# Which of the crystals that contain tin has the estimated Vickers hardness we want

Among 11 crystals that contain tin, I searched for one with an estimated Vickers hardness of 23 GPa, within 1 GPa. The calculations used LDA in GPAW, one candidate per run.

Each candidate's bulk modulus is known from earlier calculations, as follows:

```
candidate    structure  bulk modulus (GPa)
Si5Sn             P3m1                  82
SnC7             P-43m                 300
Si3Sn             R-3m                  79
SnC        zinc blende                 145
Si7Sn            P-43m                  87
Si3SnC4          P-43m                 206
Si2Ge3Sn         I-4m2                  75
SiSn          wurtzite                  66
SiGeSn2           Pmm2                  60
Si5Sn3           P-4m2                  71
SiSn3C4          P-43m                 164
```

I went by a trend seen in earlier results for crystals that contain tin. Those with a higher bulk modulus mostly have a higher estimated Vickers hardness.

I started with Si3Sn, which gives 7 GPa.

The result is below the target. I moved to a crystal with a higher bulk modulus, SiSn3C4 with 164 GPa. It comes out at 16 GPa.

The linear estimate from the last two results points to a bulk modulus near 230 GPa. The closest remaining candidate is Si3SnC4, with 206 GPa. Its result is 23 GPa.

Si3SnC4 reaches 23 GPa, close enough to 23 GPa. It took three runs in total.